Of 10 crystals that contain bismuth, which reaches a bulk modulus of 105.04 GPa, within 2.00 GPa? Calculations with CHGNet 0.3.0 in the chgnet package answer this, one candidate at a time. The table gives the volume per atom of every candidate from earlier calculations.

```
candidate,volume per atom (Å³)
Bi2TeO2 (I4/mmm),21.0
Ba2VBiO6 (P4/mmm),15.3
ScNiBi (half-Heusler),20.5
ScFeBi2O6 (R3),13.4
YBi (rock salt),32.0
La2TiBiO6 (R3),16.0
Fe2RuBiO6 (R3),12.2
TiAl2BiO6 (R3),10.6
FeRuBi2O6 (R3),13.1
LiNbFeBiO6 (Pm),14.4
```

Within crystals that contain bismuth, earlier results show volume per atom and bulk modulus mostly moving in opposite directions, a larger volume per atom with a lower bulk modulus. This guides the search. La2TiBiO6 is calculated first and gives 77.68 GPa. The result lies below the target, so TiAl2BiO6 is tried next, as its volume per atom is smaller (10.6 Å³). It gives 105.91 GPa. This is within the tolerance, and the search stops at this crystal after two runs.